### Screening of crystals that contain scandium for effective hole mass

The task is to identify which of 13 crystals that contain scandium has an effective hole mass of 1.12 mₑ, within 0.10 mₑ. The effective hole mass is calculated for one candidate at a time with PBEsol in VASP. Earlier calculations provide the minimum direct gap for each candidate. These values are given in the following table.

<table>
<tr><th>candidate</th><th>structure</th><th>minimum direct gap (eV)</th></tr>
<tr><td>ScHO2</td><td>Pa-3</td><td>4.1</td></tr>
<tr><td>Sc2SnPbO6</td><td>R3</td><td>2.3</td></tr>
<tr><td>ScIn3N4</td><td>P3m1</td><td>0.6</td></tr>
<tr><td>ScAlGa2In2N6</td><td>Cm</td><td>1.4</td></tr>
<tr><td>KScSn2O6</td><td>P4/mmm</td><td>2.2</td></tr>
<tr><td>Sc3In2N5</td><td>R3m</td><td>1.1</td></tr>
<tr><td>ScAlIn2N4</td><td>I-4m2</td><td>1.2</td></tr>
<tr><td>YSc2Ga3N6</td><td>P3m1</td><td>1.3</td></tr>
<tr><td>ScGaO3</td><td>R32</td><td>3.9</td></tr>
<tr><td>LaSc2AlO6</td><td>R3</td><td>4.3</td></tr>
<tr><td>YSc2GaN4</td><td>Pmmm</td><td>0.5</td></tr>
<tr><td>ScAl7N8</td><td>Cm</td><td>3.9</td></tr>
<tr><td>Cs2ScInH6</td><td>Fm-3m</td><td>1.0</td></tr>
</table>

Among crystals that contain scandium, a larger minimum direct gap has in earlier results mostly gone with a larger effective hole mass. The choice of candidates is guided accordingly.

For YSc2Ga3N6, the first candidate, the calculated effective hole mass is 0.62 mₑ. With the result too low, a candidate with a larger minimum direct gap is selected, namely KScSn2O6 at 2.2 eV. It yields 1.46 mₑ. A straight line through the last two results puts the target at a minimum direct gap of about 1.8 eV. Of the remaining candidates, ScAlGa2In2N6 comes nearest (1.4 eV), and it gives 1.17 mₑ. This crystal meets the target of 1.12 mₑ within the tolerance and is the one sought.